Biaxial strain in the (0001) plane and the minimum optical phonon frequency of Al2PN (R3m)

This entry tracks a search over biaxial strain in the (0001) plane for Al2PN (R3m). The target is a minimum optical phonon frequency of 157.70 cm⁻¹ within 0.10 cm⁻¹, and each run uses MACE-MPA-0 in MACE. Available settings for the runs: -3, -1.5, 0, +1.5 and +3 %, and no others.

First run at −3 %: 149.34 cm⁻¹. With the starting run at the edge of the range and its value too low, all remaining candidates lie on one side. Result for −1.5 %: 155.62 cm⁻¹. Not far enough yet. Continuing to +1.5 % yields 158.06 cm⁻¹. Since the results at −1.5 % and +1.5 % bracket the target, 0 % is tried next and gives 157.72 cm⁻¹. That is within tolerance, so the search stops here.